# Which of the films that contain oxygen reaches a given electron affinity

Among 15 films that contain oxygen, the search looks for one with an electron affinity of 3.9 eV (within 0.2 eV). Each candidate is calculated separately with r2SCAN+D3(BJ) in the unnamed code. All crystal structures in this set come from an earlier relaxation with r2SCAN.

For each candidate, the band gap is already known from previous calculations. These values are listed below.

```
candidate        crystal structure    film  band gap (eV)
Zn2CuAs2O8(001)                P-1  12.6 Å            1.7
SrBiClO2(100)                 Cmcm   8.5 Å            2.1
KSbO3(10-11)                   R-3  13.6 Å            3.2
Ga2O3(001)                    C2/m  16.9 Å            1.8
Nb2Cu3O8(001)                  P-1  17.3 Å            0.8
La3LuO6(010)                    Cm   3.8 Å            3.2
NbAlO4(010)                   Pbcn  16.9 Å            3.1
Sr2HfSiO6(110)               Fm-3m  10.9 Å            1.8
WSnO4(110)                  I4_1md   4.8 Å            3.8
ZrTiO4(110)                   C2/m  11.0 Å            3.7
Sr2GaSbO6(100)                I4/m  11.0 Å            1.6
LuGaO3(11-20)                  R3c   8.1 Å            3.1
Al2Ga2GeO8(001)               C2/m   7.6 Å            2.0
CdSnO3(11-20)                  R-3   8.2 Å            1.7
SrBiIO2(100)                  Cmcm  11.7 Å            2.0
```

Within films that contain oxygen, previous results show an opposite trend between the two properties: as the band gap increases, the electron affinity mostly decreases. The next candidate is chosen with this in mind. The search begins with CdSnO3(11-20), which gives 5.4 eV. The last result is too high, so a crystal with a larger band gap is next: SrBiClO2(100), whose band gap is 2.1 eV. It gives 3.9 eV. This crystal fits the search, and no further candidates are needed.